Calculations with r2SCAN+D3(BJ), performed in VASP 6.6.1, are used to find the biaxial strain in the (0001) plane that brings the density of Bi5SbTe7Se2 (P3m1) to 7.34 g/cm³ within 0.01 g/cm³. Runs are possible at -0.5, 0, +0.5 and +1 % only, and no other settings were considered.

The search is started at 0 %, which yields 7.41 g/cm³.

It is known that stretching a crystal usually lowers its density. With the value so far too high, +1 % was therefore calculated next, giving 7.34 g/cm³.

Since the deviation from 7.34 g/cm³ is within the tolerance, this setting was accepted and the search was terminated after two runs.